# Finding a crystal with a chosen formation energy among crystals of three elements

The question here is which of 12 crystals of three elements has a formation energy of −0.5215 eV/atom, within 0.1000 eV/atom. We calculate the formation energy for one candidate at a time, using SevenNet-0+D3(BJ) in SevenNet 0.13.0. We start from results that are already available. Earlier calculations give the following values of volume per atom for the candidates.

```
candidate,structure,volume per atom (Å³)
Al5As4P,R3m,22.2
AgReO4,I4_1/a,14.4
Bi5SbTe6,P3m1,33.2
WMoS4,P-6m2,17.2
Al2GaSb3,Imm2,29.1
ScGaO3,C2/m,11.9
KNbO3,R3m,13.3
Sb8Se3S9,Pm,23.7
TiSiO4,P2,15.8
LiBiO3,R-3,12.5
Al2SeS,R3m,22.7
Y2Zr2O7,Fd-3m,13.3
```

Earlier results suggest a useful rule for crystals of three elements: those with a larger volume per atom mostly have a higher formation energy. The search followed this rule.

The search begins with Bi5SbTe6. Its formation energy is −0.1943 eV/atom.

Since the value is too high, the next choice is Al2GaSb3, with a smaller volume per atom of 29.1 Å³. Its result is −0.0965 eV/atom.

Against expectation, Al2GaSb3 took us further from the target. The volume per atom is clearly not the only factor, so we keep searching. To bring the value down, we take Sb8Se3S9, which has a smaller volume per atom (23.7 Å³). This gives −0.3709 eV/atom.

The next candidate is chosen with a straight line through the last two results, which meets the target at a volume per atom of about 20.7 Å³. This is closest to Al5As4P (22.2 Å³), which gives −0.4617 eV/atom.

This is the crystal we were looking for, so the search ends here.